We look for a crystal among 10 crystals of two elements whose transverse speed of sound is 2.57 km/s, to within 0.07 km/s. Each candidate is calculated in turn with MACE-MPA-0, using MACE. To guide the choice, the table below gives the known mean atomic mass of every candidate.

| candidate | structure | mean atomic mass (u) |
|---|---|---|
| HfSi2 | Fddd | 78 |
| SiSe2 | P3_221 | 62 |
| TiPt3 | Cu3Au type | 158 |
| PtRu5 | P-6m2 | 117 |
| Co3Cu | P-6m2 | 60 |
| Al3Fe2 | I4/mmm | 39 |
| MoSn2 | P6_222 | 111 |
| Ir2Sb | antifluorite | 169 |
| TaW3 | P4_2/mmc | 183 |
| CdTe | P3_121 | 120 |

Earlier results for crystals of two elements show that those with a higher mean atomic mass mostly have a lower transverse speed of sound. This guides the choice of the next candidate. A first calculation, for Al3Fe2, yields 4.32 km/s. The result lies above the target. We therefore move to a higher mean atomic mass and calculate TiPt3 (158 u), which yields 2.56 km/s. This crystal is the one sought, and the search ends with two runs in total.